# SrTe (rock salt): finding the pressure that gives the wanted density

At what pressure does the density of SrTe (rock salt) reach 5.237 g/cm³, within 0.010 g/cm³? We answer this with PET-OMAD-S calculations in UPET. The calculations can be done at 0, 0.5, 1 and 2 GPa. No other settings are available.

The first run, at 0 GPa, gives 4.956 g/cm³. With the value too low, we look to what we know: pressure raises the density. This points to 0.5 GPa, which gives 5.034 g/cm³. Draw a straight line through the last two results. It hits the target near 1.80 GPa. We run at 2 GPa, the closest setting we have, and get 5.232 g/cm³. This is close enough to the target of 5.237 g/cm³, and we stop after three runs.